Question: which of these 11 crystals of space group I-42m reaches a band gap of 1.0 eV, within 0.2 eV? We answer it with GLLB-SC in GPAW, one candidate per run. The crystal structures were relaxed beforehand with another method, PBE. We already know the mean atomic mass of all candidates. The table gives it.

| candidate | mean atomic mass (u) |
|---|---|
| TiCdCu2Te4 | 99.7 |
| Zr3SnO8 | 43.4 |
| Zr3GeO8 | 39.5 |
| Cu2HgI4 | 119.3 |
| Tl2CdGeTe4 | 138.0 |
| VCu3O4 | 38.2 |
| ZnIn2Se4 | 87.3 |
| ZrHf3O8 | 62.9 |
| KLi2PS4 | 26.5 |
| MgZn3O4 | 35.6 |
| Y2ZnSe4 | 79.9 |

Which candidate comes next? For crystals of space group I-42m, earlier results help. A higher mean atomic mass there mostly means a smaller band gap. First we calculate Zr3SnO8. Its band gap is 6.4 eV. Too high. We move to a higher mean atomic mass and choose Cu2HgI4, whose mean atomic mass is 119.3 u. The result is 1.7 eV. From the last two points, a straight line suggests a mean atomic mass near 130.6 u. We take Tl2CdGeTe4, which has 138.0 u. The result is 0.9 eV. This value is close enough to 1.0 eV. We have found our crystal.